## Setting the density of LiZnAs (half-Heusler) by varying the pressure

At what pressure does the density of LiZnAs (half-Heusler) reach 4.91 g/cm³, to within 0.02 g/cm³? We answer this with PBEsol calculations in VASP. Since calculations could be done at 0, 1.5, 3, 4.5 and 6 GPa only, the question must be answered among these values.

We begin at 0 GPa and obtain 4.81 g/cm³.

The value so far is too low. Since pressure raises the density, the next setting to try is 1.5 GPa, which gives 4.92 g/cm³.

Since this is within the tolerance of the target value, the search is complete after two runs.